Search among crystals that contain nitrogen for a target density

Which of 9 crystals that contain nitrogen has a density of 6.2 g/cm³, within 0.2 g/cm³? I calculated the density with PBEsol in Quantum ESPRESSO 7.5, one candidate at a time.

I already had the mean atomic mass for each candidate, as given below.

```
candidate   structure  mean atomic mass (u)
Sc3AlInN5        Imm2                  34.7
YAl2InN4         P3m1                  39.2
Zr5CN4           C2/m                  52.4
TaNb3N4            C2                  64.5
ScAl2GaN4         R3m                  28.1
LaZrNO2    I2_12_12_1                  55.2
Ca4LiB3N6       Im-3m                  20.3
Ti3MoN2          Imm2                  44.6
LiN3             R-3m                  12.2
```

Among crystals that contain nitrogen, earlier results show that those with a higher mean atomic mass mostly have a higher density. I used this to guide the choice.

1. My first calculation was for Zr5CN4. The result is 7.3 g/cm³.
2. Since the result is too high, the next candidate has a lower mean atomic mass. I chose Ti3MoN2 (44.6 u), which gives 6.1 g/cm³.

So this is the crystal that the search was meant to find, reached after two runs.